Using PBE in VASP, runs at several settings of pressure are made until the lattice parameter b of ZrTi2Si2Ge (Cmmm) lies within 0.0200 Å of 4.2754 Å. The setting must be one of 0, 5, 10 and 15 GPa, as no other runs are possible.

Starting at 10 GPa, the result is 4.3468 Å. Known from physics: pressure usually shortens the lattice parameters. With the current value too high, the search moves to 15 GPa and obtains 4.2703 Å. Here the result meets the target of 4.2754 Å within the tolerance, and the search is finished.